Locating a prescribed mean nearest-neighbour distance among crystals that contain gold

Among 11 crystals that contain gold, a crystal is sought whose mean nearest-neighbour distance lies within 0.0300 Å of 2.9236 Å. The mean nearest-neighbour distance is obtained candidate by candidate from vdW-DF-cx calculations in SIESTA 5.4.2. The table below gives the known mean atomic mass for every candidate.

| candidate | mean atomic mass (u) |
|---|---|
| LiAuPd2 (Heusler) | 104 |
| Ni3Au3Sn2 (Amm2) | 126 |
| Mg2AgAu (P4/mmm) | 88 |
| ScAuH2F2 (R3m) | 47 |
| Au2P3 (C2/m) | 97 |
| AlAuPCl (R3m) | 73 |
| GaAuBi2 (P4/mmm) | 171 |
| La4Al12CuAgAu2 (I4mm) | 72 |
| ZnAu2SnS4 (I-4) | 88 |
| Ni3AuSn4 (Pmma) | 106 |
| La2Al6AgAu (P4mm) | 74 |

Within crystals that contain gold, earlier results suggest that the mean nearest-neighbour distance is mostly larger where the mean atomic mass is higher. The candidates are chosen with this in mind.

The first candidate is ScAuH2F2, whose mean nearest-neighbour distance comes out as 1.9223 Å.

As the value is too low, the search moved to a higher mean atomic mass, taking GaAuBi2 (171 u). The outcome was 3.1618 Å.

Since the value exceeds the target, the next candidate was chosen with a lower mean atomic mass. This is Ni3Au3Sn2, at 126 u, and the result was 2.6811 Å.

The search is complete, and it has not produced a match. Taking the results to date and the guiding rule into account, the mean atomic mass of the wanted crystal should be between 126 u and 171 u. The untried candidates do not include any with a value in that interval. The closest result obtained was 3.1618 Å, for GaAuBi2.